Which of 12 crystals that contain arsenic has an effective hole mass of 1.089 mₑ, within 0.040 mₑ? To answer this, the effective hole mass was calculated for one candidate at a time with SCAN in GPAW. Before these calculations, the structures had been relaxed with PBE.

Listed below is the minimum direct gap for each candidate, as known from earlier calculations.

| candidate | structure | minimum direct gap (eV) |
|---|---|---|
| AlGa2AsP2 | P3m1 | 1.46 |
| Ga8As7P | Cm | 0.61 |
| Al3SbAsP | P3m1 | 0.97 |
| Al2AsP | R3m | 2.60 |
| KAs4IO6 | P6/mmm | 3.24 |
| Al4SbAsP2 | Cm | 1.16 |
| SrMg2As2 | P-3m1 | 2.09 |
| AgHgAsS3 | Cc | 1.49 |
| Al3GaAs3P | Cm | 1.78 |
| Al3As2P | Imm2 | 1.93 |
| Ga3AlAs4 | Pm | 0.67 |
| Ga4AsP3 | Cm | 1.56 |

Earlier results for crystals that contain arsenic show that those with a larger minimum direct gap mostly have a larger effective hole mass. This trend guided the choice of candidates.

For SrMg2As2, the first candidate, the result is 0.296 mₑ. Since the value is below the target, the next choice is KAs4IO6, whose minimum direct gap is larger at 3.24 eV. The result is 1.097 mₑ. At 1.097 mₑ, KAs4IO6 meets the target, which completes the search after two runs.